Effective electron mass across crystals of three elements: search for a target value

I wanted to find which of 10 crystals of three elements has an effective electron mass of 0.163 mₑ, within 0.020 mₑ, calculating the effective electron mass for one candidate at a time with r2SCAN in the unnamed code. I start from the band gap of the candidates, which earlier calculations have already determined. The values are listed below.

| candidate | structure | band gap (eV) |
|---|---|---|
| LiScO2 | P6_3/mmc | 4.3 |
| BeAl2O4 | P2_1/m | 5.2 |
| CsInS2 | I4/mcm | 2.7 |
| AlAuS2 | P6_3/mmc | 2.0 |
| HfSnO3 | cubic perovskite | 2.1 |
| SnSiO4 | P-3m1 | 2.5 |
| CsCN | Amm2 | 4.7 |
| ZnCd2Se3 | Imm2 | 1.2 |
| AgNbO3 | Fd-3m | 1.3 |
| Ca3SnSe4 | Pmmm | 1.4 |

I guide the choice by a trend seen in earlier results for crystals of three elements: those with a larger band gap mostly have a larger effective electron mass.

I began with AlAuS2, whose effective electron mass I calculated as 0.311 mₑ. Since the value exceeds the target, I took ZnCd2Se3, whose band gap is smaller at 1.2 eV. The result was 0.103 mₑ. A straight line through the last two results puts the target at a band gap of about 1.4 eV. Of the remaining candidates, Ca3SnSe4 comes nearest (1.4 eV), and it gave 0.166 mₑ. This crystal is the one I was looking for.